**The defect formation energy of nitrogen vacancies in crystals that contain nitrogen: finding a suitable crystal**

In this exercise, the defect formation energy of 11 nitrogen vacancies in crystals that contain nitrogen is calculated candidate by candidate with PET-MAD-S 1.6 in UPET 0.3.1, until one is found at 2.0 eV within 0.1 eV. The table below lists the outward shift of the neighbours of the candidates, as obtained in earlier calculations.

| candidate | crystal structure | defect | mean outward shift of neighbours (Å) |
|---|---|---|---|
| YSc6InN8 | Cmmm | N vacancy (next to 1 In and 5 Sc), cell of 31 atoms | 0.03 |
| Nb2W2CN3 | Pm | N vacancy (site 1 of 3), cell of 23 atoms | 0.00 |
| NbN | WC type | N vacancy, cell of 35 atoms | 0.00 |
| Hf5N5O2 | C2/m | N vacancy (site 2 of 3), cell of 35 atoms | 0.03 |
| WMoN2 | Cmce | N vacancy (next to 4 Mo and 2 W), cell of 31 atoms | -0.09 |
| YSc2N3 | P-3m1 | N vacancy (next to 6 Sc), cell of 23 atoms | 0.08 |
| Al2Ga2PN3 | Cm | N vacancy (site 3 of 3), cell of 31 atoms | 0.01 |
| Ti6CN5 | C2/m | N vacancy (site 3 of 3), cell of 23 atoms | 0.06 |
| ZrTi4N5 | C2/m | N vacancy (next to 6 Ti), cell of 29 atoms | 0.07 |
| ZrNb3C2N2 | P3m1 | N vacancy (next to 6 Nb), cell of 31 atoms | 0.01 |
| ZrHf2NbN4 | Cmmm | N vacancy (next to 4 Hf, 1 Nb and 1 Zr), cell of 31 atoms | -0.02 |

Among nitrogen vacancies in crystals that contain nitrogen, a larger outward shift of the neighbours has mostly gone together with a higher defect formation energy in earlier results. We use this tendency to choose among the candidates.

We begin with the N vacancy in ZrHf2NbN4, for which the calculation gives 2.7 eV. Too high a value calls for a smaller outward shift of the neighbours. The next candidate is the N vacancy in WMoN2, at -0.09 Å, and it yields 2.0 eV. This crystal is therefore the one sought, and the search ends here.